# Looking through crystals that contain phosphorus for a target minimum direct gap

We look for a crystal among 13 crystals that contain phosphorus whose minimum direct gap is 2.278 eV, within 0.080 eV. The minimum direct gap is calculated with HSE06@PBE, using GPAW, for one candidate after the other. The structures used here come from an earlier relaxation with PBEsol, not with the method of the present calculations. For every candidate, the mean atomic mass is already known. It is given in the following table.

```
candidate             mean atomic mass (u)
BaPI (Cc)                             98.4
Al2Ga2P3Cl3 (C2)                      39.3
Ga3As2P (Pmn2_1)                      65.0
InPS4 (I-4)                           45.7
Al3As2P (Imm2)                        43.6
AlGa3P4 (P-43m)                       45.0
GaPO4 (I-4)                           27.4
Al2InAs2P (Cm)                        58.3
Na3PS4 (I-43m)                        28.5
LiMgP (half-Heusler)                  20.7
AlGaIn4P6 (P3m1)                      61.8
Al3AsP2 (I-4m2)                       36.3
AlP (wurtzite)                        29.0
```

Earlier results for crystals that contain phosphorus show that those with a higher mean atomic mass mostly have a smaller minimum direct gap. We use this to guide the choice of the next candidate. The search starts with BaPI, which gives 0.886 eV. The value falls short of the target, so we go to a lower mean atomic mass. For Ga3As2P (mean atomic mass 65.0 u), the result is 1.716 eV. From a linear estimate, a mean atomic mass of about 42.4 u should hit the target. Of the remaining crystals, Al3As2P is closest at 43.6 u, and its result is 2.265 eV. The search ends here, as this crystal matches what we were looking for.